Searching point defects in crystals that contain zinc for a target maximum gap near the Fermi level

The goal is a maximum gap near the Fermi level of 1.161 eV, within 0.080 eV, among 13 point defects in crystals that contain zinc. We calculate candidates one by one with PBEsol in VASP 6.6.1. The following table gives the distance to the site's neighbours of the candidates, taken from earlier calculations.

| candidate | crystal structure | defect | mean distance to neighbours (Å) |
|---|---|---|---|
| ZnTe | zinc blende | Ag-doped, cell of 32 atoms | 2.6987 |
| Mg3Zn3Se4S2 | P-4m2 | 16.7% Fe | 2.3665 |
| Mg2Zn2CdO5 | Cm | 25% Y | 2.1391 |
| Zn3Al2S6 | R3 | Cl-doped, cell of 33 atoms | 2.3949 |
| Mg4Zn3O7 | R3m | 25% Ag | 2.4343 |
| CdZnS2 | P3m1 | 12.5% I | 2.9263 |
| Mg3ZnO4 | Cmmm | 8.33% Sb, −1% biaxial strain in the (001) plane | 2.2965 |
| Zn2GaCuSe4 | I-42m | Hg-doped, cell of 32 atoms | 2.6473 |
| ZnH8Br2N4 | C2/m | Si-doped, cell of 30 atoms | 1.4893 |
| ZnBe3Te4 | R3m | Ag-doped, cell of 32 atoms | 2.6623 |
| MgZnSe2 | Cm | 12.5% N | 1.9912 |
| Zn3BeS4 | P3m1 | P-doped, cell of 32 atoms | 2.2275 |
| ScZnAlO4 | R3m | Si-doped, cell of 28 atoms | 1.7623 |

Earlier results for point defects in crystals that contain zinc show that those with a larger distance to the site's neighbours mostly have a smaller maximum gap near the Fermi level. We use this to guide the choice.

We start with Ag-doped ZnBe3Te4, which gives 1.458 eV.

The result is too high. Next comes CdZnS2 with 12.5% I, whose distance to the site's neighbours is larger at 2.9263 Å, and it yields 1.116 eV.

This is the crystal we look for, and no further candidates are needed.